Target: a mean nearest-neighbour distance of 2.398 Å for Zn3Sn2PbP6 (P-4m2), within 0.002 Å. Setting varied: biaxial strain in the (100) plane. Each run is calculated with PBE in VASP. Only the settings -3.6, -2.4, -1.2 and 0 % are supported for runs.

At -2.4 %, the first run yields 2.413 Å. The result is too high, and because stretching a crystal usually moves its atoms apart, the search moves to -3.6 %. This run gives 2.399 Å. That lies within the tolerance, which ends the search.